Search over strain along [001] under uniaxial stress for a target volume per atom of Ag2PdSn (Pm)

Search over strain along [001] under uniaxial stress for Ag2PdSn (Pm). Target volume per atom: 17.10 Å³ within 0.01 Å³. Each run is a PBEsol calculation in VASP. The available settings are -3, -2, -1 and 0 %. No others can be run.

The search starts at 0 %, which gives 17.20 Å³.

The value so far is too high. It is known that stretching a crystal usually gives it more volume. So the next setting is -2 %. It gives 17.10 Å³. Done. -2 %, with 17.10 Å³. Total: two runs.